The target is a change in volume per atom of 1.850 %, within 0.100 %, among 12 gallium-doped crystals that contain nitrogen. Each candidate's change in volume per atom is calculated in turn with PBEsol in the unnamed plane-wave code.

For each candidate, the distance to the site's neighbours is known from previous calculations:

<table>
<tr><th>candidate</th><th>crystal structure</th><th>defect</th><th>mean distance to neighbours (Å)</th></tr>
<tr><td>CN</td><td>Pnnm</td><td>Ga-doped, cell of 64 atoms</td><td>1.777</td></tr>
<tr><td>NbN</td><td>NiAs type</td><td>Ga-doped, cell of 48 atoms</td><td>2.256</td></tr>
<tr><td>ZnCN2</td><td>I-42d</td><td>Ga-doped, cell of 48 atoms</td><td>2.077</td></tr>
<tr><td>Ti2AlN</td><td>P6_3/mmc</td><td>Ga-doped, cell of 32 atoms</td><td>2.882</td></tr>
<tr><td>Si2Ge3SnN8</td><td>Pm</td><td>Ga-doped, cell of 42 atoms</td><td>1.944</td></tr>
<tr><td>SiGe3Sn2N8</td><td>Cm</td><td>Ga-doped, cell of 28 atoms</td><td>2.062</td></tr>
<tr><td>Mg2SiGeN4</td><td>Pc</td><td>Ga-doped, cell of 32 atoms</td><td>1.920</td></tr>
<tr><td>WN</td><td>wurtzite</td><td>Ga-doped, cell of 36 atoms</td><td>2.060</td></tr>
<tr><td>CuPN2</td><td>I-42d</td><td>Ga-doped, cell of 32 atoms</td><td>1.893</td></tr>
<tr><td>Y3InN4</td><td>I4/mmm</td><td>Ga-doped, cell of 32 atoms</td><td>2.410</td></tr>
<tr><td>Zn3N2</td><td>Ia-3</td><td>Ga-doped, cell of 40 atoms</td><td>1.995</td></tr>
<tr><td>BN</td><td>wurtzite</td><td>Ga-doped, cell of 72 atoms</td><td>1.793</td></tr>
</table>

For gallium-doped crystals that contain nitrogen, earlier results show a smaller change in volume per atom mostly in those with a larger distance to the site's neighbours. The search follows this.

Ga-doped SiGe3Sn2N8 comes first. The calculation gives 0.411 %. Since the value is too low, the next choice is Ga-doped CN, whose distance to the site's neighbours is smaller at 1.777 Å. The result is 3.385 %. A linear estimate through the last two results puts the distance to the site's neighbours at about 1.924 Å. The nearest remaining crystal, Ga-doped Mg2SiGeN4 at 1.920 Å, gives 1.897 %. This crystal is the one being sought, so the search ends after three runs.